We look for a crystal with a bulk modulus of 126.08 GPa, allowing 7.00 GPa, among 13 crystals that contain hafnium. One candidate at a time is calculated with PET-OMAD-S in UPET. For each candidate, the volume per atom is already known from previous calculations:

| candidate | volume per atom (Å³) |
|---|---|
| HfTi2TaSi4 (Pmmm) | 15.3 |
| HfSF2 (P4/mmm) | 20.4 |
| HfV2B6 (R-3m) | 8.4 |
| Hf2Ti5N7 (Immm) | 9.9 |
| LiHfPd2 (Heusler) | 15.6 |
| Mg2HfB6 (R-3m) | 9.6 |
| HfPt (Cmcm) | 18.3 |
| Hf3TiCN3 (P4mm) | 11.2 |
| Hf3CN2 (P2_1/m) | 11.7 |
| HfIrSb (half-Heusler) | 20.6 |
| HfWO5 (Pmc2_1) | 16.9 |
| HfTiS4 (Pc) | 18.5 |
| HfV4Si3 (I4/mcm) | 13.8 |

For crystals that contain hafnium, previous results suggest a simple guide: where the volume per atom is larger, the bulk modulus is mostly lower. The candidates are picked with this in mind. First calculated is HfTiS4, and the result is 77.80 GPa. The value is too low. A smaller volume per atom should help, so LiHfPd2 (15.6 Å³) is next. Its result is 126.11 GPa. This crystal is the one that was looked for, so the search ends here.